The question here is at which biaxial strain in the (0001) plane the volume per atom of Ca2N (R-3m) comes to 24.6 Å³, to within 0.1 Å³. Calculations with revPBE in SIESTA are used to find it. Calculations can be run only at the settings -1.5, -0.75, 0, +0.75 and +1.5 %.

At 0 %, the first calculation yields 24.3 Å³. We know that stretching a crystal usually gives it more volume. With the current value too low, this points to +0.75 % as the next setting, and the run there gives 24.6 Å³. With this, the target of 24.6 Å³ is met within the tolerance, and we stop.